Here are 14 crystals of four elements. We want one whose longitudinal speed of sound comes to 5.781 km/s, within 0.200 km/s. Candidates are calculated one after another with MACE-MPA-0 in MACE 0.3.16. We already know the mean atomic mass of all candidates. Here it is:

```
candidate           mean atomic mass (u)
KTa2AgO6 (P4/mmm)                   60.5
Li4ZrHfO6 (C2)                      32.8
Zn5HgTeS5 (P3m1)                    67.9
LaSc2S4Br (P4/mmm)                  54.6
YSc3In2N6 (Cm)                      44.8
Al3In2As3P2 (Imm2)                  59.7
Sr2TiNbO6 (P4/mmm)                  41.2
ScTaPd2Sn2 (R3m)                   112.7
HfTaCo4Ge4 (Cmmm)                   88.6
Mn2GaAgTe4 (I-42m)                  99.7
AlIn5WO12 (P1)                      51.4
B6As2PN3 (P31m)                     24.0
Al3Ga4As6P (I-4m2)                  60.0
CaMgAl4O8 (F-43m)                   21.5
```

The choice of candidates draws on a trend seen in crystals of four elements. There, a higher mean atomic mass mostly goes with a lower longitudinal speed of sound. The first calculation is for Li4ZrHfO6. It yields 6.019 km/s. The result is too high. The next pick is Sr2TiNbO6, with a higher mean atomic mass of 41.2 u. It returns 7.461 km/s. The result for Sr2TiNbO6 moved away from the target, against the rule of thumb. So the mean atomic mass is not all that counts. The search goes on. Since the value is too high, we look for a higher mean atomic mass. Zn5HgTeS5 has 67.9 u, and its result is 4.093 km/s. The last two results define a straight line. It reaches the target at a mean atomic mass of roughly 54.5 u. LaSc2S4Br, at 54.6 u, is the nearest candidate left, and it gives 4.962 km/s. A linear estimate from the last two results points to a mean atomic mass near 42.1 u. The closest remaining candidate is YSc3In2N6, with 44.8 u. Its result is 7.231 km/s. By a linear estimate, the target sits at a mean atomic mass of about 51.1 u. The best match left is AlIn5WO12, whose mean atomic mass is 51.4 u. The calculation gives 5.848 km/s. That makes this crystal the answer. It took six runs to find it.